**Finding the pressure that gives AlAs (zinc blende) a set band gap**

We calculate the band gap of AlAs (zinc blende) with LDA in Elk at several values of the pressure until it equals 1.329 eV within 0.006 eV. All structures had been relaxed with PBEsol first. Runs are possible only at 0, 2, 4 and 6 GPa.

A first run at 0 GPa yields 1.367 eV. With the extreme setting the value is too high, which leaves settings on one side only. 4 GPa comes next and gives 1.284 eV. The last two runs, joined by a straight line, point to about 1.8 GPa. At 2 GPa, the closest available, the result is 1.325 eV. This lies within the tolerance. Done after three runs.